# Locating a crystal with a specified effective hole mass among crystals that contain cadmium

Among 10 crystals that contain cadmium, a crystal with an effective hole mass of 0.54 mₑ, within 0.06 mₑ, was sought. Candidates were calculated one after another with PBEsol in VASP 6.6.1.

The band gap of each candidate was already known from earlier calculations and is listed below.

| candidate | structure | band gap (eV) |
|---|---|---|
| Cs2CdPbBr3Cl3 | R3m | 2.02 |
| ZnCdHg10Te12 | P1 | 0.33 |
| Mg2ZnCdHg2Te6 | Pmm2 | 0.62 |
| MgCd3S4 | P-4m2 | 1.45 |
| HfCdSi2O7 | C2 | 3.65 |
| Zn2Cd2TeSe3 | Pm | 0.68 |
| Cd12TeSe2S9 | P31m | 0.43 |
| ZnCd3SeS3 | Cm | 0.96 |
| MgCdB4H16 | Cmm2 | 4.40 |
| MgCd5TeSe5 | Cm | 0.56 |

In selecting candidates, I relied on the trend found earlier for crystals that contain cadmium: those with a larger band gap mostly showed a larger effective hole mass. The calculation for MgCd3S4, the first candidate, gave 0.38 mₑ. The result was too low. A candidate with a larger band gap was therefore chosen, Cs2CdPbBr3Cl3 at 2.02 eV, and it gave 0.56 mₑ. The search therefore ended with this crystal, which came within the tolerance of the target.